I searched for the strain along [11-20] under uniaxial stress that gave ZnSnO3 (R3c) a uniaxial stress of 2.79 GPa within 0.50 GPa, calculating each setting with rigid-ion Morse in LAMMPS 22 Jul 2025. Runs were possible at -2, -1, +1 and +2 % and at no other settings.

The first run, at -1 %, gave -2.51 GPa.

The result so far was too low, and more stretching needs more tensile stress. That pointed to +1 % as the next setting, which gave 2.49 GPa.

That matched the target of 2.79 GPa within the tolerance, so I stopped.